Target: a density of 2.839 g/cm³ for SiGeO4 (C2), within 0.006 g/cm³. Variable: strain along [001] under uniaxial stress. Method: MACE-MPA-0 in MACE 0.3.16. The available settings are limited to -4.5, -3, -1.5 and 0 %.

Starting at 0 %, the calculation gives 2.755 g/cm³. The value is too low. Since stretching a crystal usually lowers its density, the next setting is -1.5 %, which gives 2.795 g/cm³. A straight line through the last two runs reaches the target at about -3.1 %. The nearest available setting, -3 %, gives 2.836 g/cm³. This meets the target of 2.839 g/cm³ within tolerance, so no further runs are needed.